### Screening crystals that contain iron for a target Fermi velocity

Which of 10 crystals that contain iron has a Fermi velocity of 1.163 ×10⁵ m/s, within 0.050 ×10⁵ m/s? The Fermi velocity is calculated for one candidate at a time with optB86b-vdW in VASP. All calculations start from geometries previously relaxed with PBEsol.

The mean atomic mass of each candidate is already known and is listed below.

```
candidate        mean atomic mass (u)
FeNi (C2/m)                     57.27
FePd3 (R-3m)                    93.78
FeCo3 (R-3m)                    58.16
FeNiSe2 (P-3m1)                 68.12
FeNiTe2 (P-3m1)                 92.43
FePd (C2/m)                     81.13
NaFeO2 (R-3m)                   27.71
MnFeCoPt (P4mm)                 91.20
FeNi3 (R-3m)                    57.98
FePt3 (R-3m)                   160.27
```

The selection is guided by a trend seen in earlier results for crystals that contain iron: those with a higher mean atomic mass tend to have a higher Fermi velocity. The search starts with FeCo3, and the result is 2.882 ×10⁵ m/s. The result is too high, so a crystal with a lower mean atomic mass is taken next: NaFeO2, with a mean atomic mass of 27.71 u. It gives 1.185 ×10⁵ m/s. This is the crystal that was sought, and the search ends here.